HfW2CN2 (P3m1): finding the pressure that gives the wanted mean nearest-neighbour distance

Which pressure brings the mean nearest-neighbour distance of HfW2CN2 (P3m1) to 2.1497 Å, give or take 0.0010 Å? The calculations below, done with r2SCAN in VASP, settle it. Keep in mind that calculations could only be done for 0, 3, 6, 9 and 12 GPa.

I began at 0 GPa and got 2.1709 Å. Given that pressure usually brings the atoms closer together and that the result is too high, 3 GPa is next. That run returned 2.1654 Å. A straight line through the last two runs reaches the target at about 11.6 GPa. The nearest available setting is 12 GPa, which gives 2.1501 Å. That is within tolerance of the target, so the search stops here.